# Selecting from crystals that contain sulfur by effective electron mass

The task: find one of 10 crystals that contain sulfur whose effective electron mass is 0.245 mₑ, within 0.005 mₑ. We calculate candidates one by one with LDA in CP2K.

Earlier work gives us the minimum direct gap for all candidates. The table collects them.

| candidate | structure | minimum direct gap (eV) |
|---|---|---|
| Zn2Cd5S7 | R3m | 0.97 |
| Zn2TeS | P-4m2 | 0.86 |
| AlGa2In3Se3S3 | Cm | 0.63 |
| Mg5Se2S3 | R3m | 2.41 |
| Mg4Te2SeS | P-42m | 1.77 |
| Mg7SeS6 | Imm2 | 2.62 |
| Na3BS3 | C2/c | 2.47 |
| Al2GaInS6 | R3 | 1.75 |
| Na4SeS | P4/mmm | 2.11 |
| MgAl2Se2S2 | R-3m | 2.13 |

The choice follows a trend from earlier results for crystals that contain sulfur: a larger minimum direct gap mostly comes with a larger effective electron mass.

We start with Mg4Te2SeS. The result is 0.187 mₑ.

The result lies below the target. The next candidate needs a larger minimum direct gap. We take Na4SeS (2.11 eV) and get 0.243 mₑ.

So this crystal is the one we want. The search ends.